The question addressed here is what biaxial strain in the (001) plane gives LiSbSe2 (Cm) a density of 4.955 g/cm³, allowing a deviation of 0.020 g/cm³. It is answered by calculations with PET-OMAD-S in UPET. The available settings are limited to -3, -1.5, 0, +1.5 and +3 %.

The value obtained at 0 %, the starting point, is 5.165 g/cm³. The result up to this point is too high. Given that stretching a crystal usually lowers its density, the setting +3 % is taken next, and it gives 4.950 g/cm³. The result is within the tolerance, so no further runs are needed. The search required two runs in total. If the results are interpolated, the exact value of 4.955 g/cm³ is expected at about +2.93 %.